### TiO2 (Pbcn): choice of strain along [001] under uniaxial stress for a target effective hole mass

This entry looks for the strain along [001] under uniaxial stress at which TiO2 (Pbcn) has an effective hole mass of 1.524 mₑ, within 0.020 mₑ. The runs use PBEsol in VASP 6.6.1. The settings that can be computed are -0.8, 0, +0.8 and +1.6 %.

At +1.6 %, the first result is 1.030 mₑ. The search began at the end of the range. That first value was too low. So the remaining settings all lie on one side. Next comes +0.8 %, which gives 1.427 mₑ. The last change moved the value the right way. Going further, to 0 %, gives 1.466 mₑ. By a straight line through the last two results, the target lies at about -1.19 %. -0.8 % is the nearest setting that can be used. It gives 1.512 mₑ. That is within the allowed distance from 1.524 mₑ. The search is complete.